We look for the biaxial strain in the (0001) plane that brings the density of Ga5Co2Ru3 (R-3m) to 9.811 g/cm³ (tolerance 0.030 g/cm³), calculating with PBE in CP2K 2026.2. The available settings are -1.5, 0, +1.5 and +3 %, and no others.

Run one is at 0 % and yields 9.645 g/cm³. We are too low at the moment. Since stretching a crystal usually lowers its density, −1.5 % is the sensible next step. It comes out at 9.790 g/cm³. Close enough to the target of 9.811 g/cm³. The search ends after two runs.